The search is among 13 crystals that contain antimony. The target is a bulk modulus of 100.07 GPa, within 2.00 GPa. Calculations are made singly, with PET-OMAD-S in UPET 0.3.1.

Earlier calculations give the following values of volume per atom for the candidates.

| candidate | volume per atom (Å³) |
|---|---|
| AlGa2SbAs2 (P3m1) | 24.655 |
| Y3ScSb4 (Pm-3m) | 27.696 |
| MgZnSi2Sb2As2 (C2) | 25.265 |
| Hf6W6Bi3Sb (R3) | 18.905 |
| TaNbSb4 (P2/c) | 22.163 |
| AlIn3Sb4 (P-43m) | 33.078 |
| Ga3SbAsP (Imm2) | 23.567 |
| Mg4Ag4Sb3As (P-43m) | 21.904 |
| AlInSbN (R3m) | 21.344 |
| NbSb2 (C2/m) | 22.183 |
| Al2BSb3 (P3m1) | 25.204 |
| BeSnSb2 (I-42d) | 27.462 |
| Ga2In3Sb3As2 (R3m) | 29.771 |

For crystals that contain antimony, earlier results indicate that a larger volume per atom mostly goes with a lower bulk modulus. The candidates are chosen with this in mind.

1. The search begins with TaNbSb4. It gives 104.73 GPa.
2. The value is too high. The next candidate, NbSb2, has a larger volume per atom (22.183 Å³). For it, 100.38 GPa is obtained.

The target of 100.07 GPa is met by this crystal. The search stops here.